**Screening crystals that contain tungsten for a target formation energy**

I looked for a formation energy of -0.393 eV/atom, within 0.040 eV/atom, among 12 crystals that contain tungsten. Each candidate was calculated in turn, using PBE+D3(BJ) in GPAW. Below is what earlier calculations give for the mean nearest-neighbour distance of each candidate.

| candidate | structure | mean nearest-neighbour distance (Å) |
|---|---|---|
| Re2W2SeS7 | P3m1 | 2.409 |
| TaWP2Cl2 | P-6m2 | 2.554 |
| WMo3Se2S6 | P-6m2 | 2.434 |
| WMo2S6 | Cm | 2.400 |
| ZrW2S6 | P3m1 | 2.456 |
| WMo3Te8 | Pm | 2.727 |
| WS3 | P4/ncc | 2.200 |
| WP2 | I4/mmm | 2.583 |
| Ti2NbWS8 | P-6m2 | 2.429 |
| Nb2W2SeS7 | Pm | 2.430 |
| NbWS4 | Pmmn | 2.417 |
| TaW3Te4Se4 | Pmm2 | 2.603 |

For crystals that contain tungsten, earlier results show a clear trend. A larger mean nearest-neighbour distance usually means a higher formation energy. So I picked candidates with that in mind.

The first run was for Nb2W2SeS7. It gave a formation energy of -1.019 eV/atom. The value was too low, so the next candidate needed a larger mean nearest-neighbour distance. TaW3Te4Se4 has 2.603 Å. Its result was -0.375 eV/atom. That matches -0.393 eV/atom within the tolerance. This is the one. It took two runs.